**Identification of a crystal with a given band gap among films that contain scandium**

The aim is to identify, among 14 films that contain scandium, a crystal with a band gap within 0.100 eV of 0.428 eV. The band gap is obtained with PBEsol in Quantum ESPRESSO 7.5 for a single candidate at a time.

Earlier calculations provide the mean nearest-neighbour distance for every candidate. These values are given in the following table.

| candidate | crystal structure | film | mean nearest-neighbour distance (Å) |
|---|---|---|---|
| ScInN2(11-20) | P3m1 | 3.5 Å | 2.017 |
| ScAlO3(11-20) | R3c | 7.6 Å | 1.893 |
| Sc2AlIn2N5(100) | C2/m | 9.1 Å | 2.109 |
| Sc3AlInN5(010) | Imm2 | 6.7 Å | 2.155 |
| ScAuO2(10-10) | P6_3/mmc | 11.2 Å | 2.027 |
| YScO3(100) | C2/m | 11.6 Å | 2.113 |
| Sc2BiBrO4(101) | P4/mmm | 3.6 Å | 2.086 |
| ScAlCu2O4(010) | C2/m | 4.5 Å | 1.836 |
| Sc2InN3(001) | Immm | 4.8 Å | 2.225 |
| ScZnInO4(11-20) | R3m | 8.5 Å | 1.986 |
| ScCd(110) | CsCl type | 14.8 Å | 3.004 |
| ScTaAl2(100) | Pmn2_1 | 7.6 Å | 2.731 |
| ScTaPt2(010) | Amm2 | 5.8 Å | 2.615 |
| ScN(001) | rock salt | 4.5 Å | 2.114 |

For films that contain scandium, previous results indicate that the band gap is mostly smaller where the mean nearest-neighbour distance is larger. The choice of the next candidate is based on this trend.

Starting with ScCd(110), one obtains a band gap of 0.000 eV. Since the value is too low, ScTaAl2(100) is calculated next, its mean nearest-neighbour distance (2.731 Å) being smaller. The result is 0.000 eV. A smaller mean nearest-neighbour distance is called for, as the last value was too low. For ScTaPt2(010), with a mean nearest-neighbour distance of 2.615 Å, the calculation gives 0.000 eV. The value lies below the target. The search therefore turns to Sc2InN3(001), whose mean nearest-neighbour distance of 2.225 Å is smaller, and obtains 0.000 eV. This is too low, so a crystal with a smaller mean nearest-neighbour distance is taken next: ScN(001), whose mean nearest-neighbour distance is 2.114 Å. It gives 0.400 eV. Its value lies within the tolerance, and this crystal is accordingly the one that was sought. The search required five runs.